Calculations with r2SCAN in the unnamed code were used to determine at which strain along [111] under uniaxial stress the volume per atom of CoSi2 (fluorite) comes to 12.54 Å³, within 0.01 Å³. Runs are available at -0.5, 0, +0.5 and +1 % and at no other settings, which means the setting in question can only be one of these.

Starting at 0 %, the calculation gives 12.51 Å³. It is known that stretching a crystal usually gives it more volume. With the current value too low, this pointed the search toward +1 %, and the run there gave 12.56 Å³. A linear estimate from the last two results places the target near +0.60 %. The closest setting available is +0.5 %, where the value is 12.54 Å³. The result is within the tolerance of the target, which concludes the search.